Hunting for a particular band gap among crystals that contain zirconium

Calculations with HSEsol in VASP 6.6.1, made one candidate at a time, are used to find which of 12 crystals that contain zirconium reaches a band gap of 5.62 eV, within 0.20 eV. The structures used here come from an earlier relaxation with PBE+D3(BJ), a different method from the one used for the values. Each candidate comes with a known mean atomic mass, listed here:

<table>
<tr><th>candidate</th><th>structure</th><th>mean atomic mass (u)</th></tr>
<tr><td>ZrV2Se5S</td><td>P3m1</td><td>68.89</td></tr>
<tr><td>ZrHfCl8</td><td>P2</td><td>55.33</td></tr>
<tr><td>ZrPbN2</td><td>P3m1</td><td>81.61</td></tr>
<tr><td>ZrO2</td><td>CdI2 type</td><td>41.07</td></tr>
<tr><td>ZrNCl</td><td>R-3m</td><td>46.89</td></tr>
<tr><td>ZrSe2</td><td>CdI2 type</td><td>83.06</td></tr>
<tr><td>ZrSnS4</td><td>P-3m1</td><td>56.36</td></tr>
<tr><td>ZrPI</td><td>P3m1</td><td>83.03</td></tr>
<tr><td>ZrSn3Se4S4</td><td>P3m1</td><td>74.29</td></tr>
<tr><td>ZrHfTiTe6</td><td>R3</td><td>120.35</td></tr>
<tr><td>ZrTe2</td><td>Pa-3</td><td>115.47</td></tr>
<tr><td>ZrSn3Te2Se6</td><td>Pm</td><td>98.03</td></tr>
</table>

Among crystals that contain zirconium, a higher mean atomic mass has usually gone together with a smaller band gap. That pattern steers the search. The first candidate is ZrPbN2, with a band gap of 1.53 eV. The last result is too low. Going to a lower mean atomic mass means ZrO2, with 41.07 u, and its result is 5.49 eV. With that result, the search has found its crystal, after two runs.